Search for the share of Ti replaced by Mg that brings the distance to the site's neighbours of TiSi (Pnma) to 2.6522 Å, within 0.0010 Å. The values are calculated with LDA in VASP. Only the following settings are available: 0, 6.25, 12.5 and 25 %.

A first calculation at 0 % yields 2.5849 Å.

The first run used a setting at one end of the range. Its result was too low. Only settings on one side remain. The next run uses 12.5 % and gives 2.6521 Å. The tolerance is met. The search stops here.